## Finding the strain along [0001] under uniaxial stress that gives GaInCu2O4 (P-3m1) a chosen band gap

The aim here is to find the strain along [0001] under uniaxial stress that gives GaInCu2O4 (P-3m1) a band gap of 1.501 eV, within 0.006 eV. All runs use G0W0@PBE, in VASP. The geometry of each crystal was relaxed beforehand, using PBEsol. The available runs are limited to 0, +0.5, +1 and +1.5 %.

The first setting is 0 %. It gives 1.629 eV. Too high a result at the end of the range leaves only one direction open. The first run gave such a result. The next run therefore uses +0.5 %. It yields 1.587 eV. A linear estimate from the last two runs puts the target near +1.52 %. The closest available setting is +1.5 %, which gives 1.500 eV. With this, the target is reached. Three runs were needed in total.